For 9 crystals of space group R-3m that contain palladium, the question is which one reaches an elastic constant C33 of 335.99 GPa within 9.00 GPa. One candidate after another is calculated with MACE-MPA-0, using MACE 0.3.16.

For each candidate, the formation energy is known from earlier calculations and is given here.

```
candidate,formation energy (eV/atom)
Cu3Pd3Sn2,-0.2711
Fe5Pd3Pt2,-0.0099
Ni4CuPdSn2,-0.1878
AgAuPdSn,-0.1858
Fe4Pd,0.0628
CaPd4O8,-0.9229
Co3Pd2,0.0944
Ni3Pd2,0.0743
Ni3Pd,0.0741
```

Earlier results for crystals of space group R-3m that contain palladium show that those with a higher formation energy mostly have a higher elastic constant C33, and this guides the choice. For the first candidate, Co3Pd2, the elastic constant C33 comes out as 365.11 GPa. A lower formation energy is needed after this high result, and Fe5Pd3Pt2, at -0.0099 eV/atom, is calculated next, giving 266.78 GPa. The last two results, on a straight line, point to a formation energy near 0.0635 eV/atom. Among the candidates not yet calculated, Fe4Pd (0.0628 eV/atom) lies nearest and gives 275.36 GPa. The value is below the target. Moving to a higher formation energy, the search turns to Ni3Pd2 (0.0743 eV/atom), which gives 333.24 GPa. That crystal meets the target of 335.99 GPa, and the search stops here.